## Search for a prescribed density among crystals that contain carbon

The target is a density of 12.195 g/cm³ within 0.300 g/cm³. Candidates are 13 crystals that contain carbon, calculated successively with r2SCAN in VASP. Already known for all candidates is the mean atomic mass, shown below.

| candidate | structure | mean atomic mass (u) |
|---|---|---|
| VSbC2 | P6_3mc | 49 |
| TiTa2W2C5 | I4/mmm | 84 |
| Ta3CN2 | R32 | 97 |
| LuC2 | I4/mmm | 66 |
| Ti6VSiC4 | P-6m2 | 35 |
| SiGe5SnC5 | Pm | 48 |
| ZrHf2CN2 | P-3m1 | 81 |
| Nb2C | CdI2 type | 66 |
| Si9C | R3m | 26 |
| Zr3CN2 | P-6m2 | 52 |
| NbC | WC type | 52 |
| Nb3BC | Pmc2_1 | 60 |
| ZrTa3C4 | C2/m | 85 |

Guided by earlier results, in which crystals that contain carbon with a higher mean atomic mass mostly show a higher density, the search proceeds accordingly.

1. We start with ZrHf2CN2, whose density comes out as 11.255 g/cm³.
2. The value is too low. ZrTa3C4, with a higher mean atomic mass (85 u), gives 12.252 g/cm³.

The search stops here: this is the crystal sought.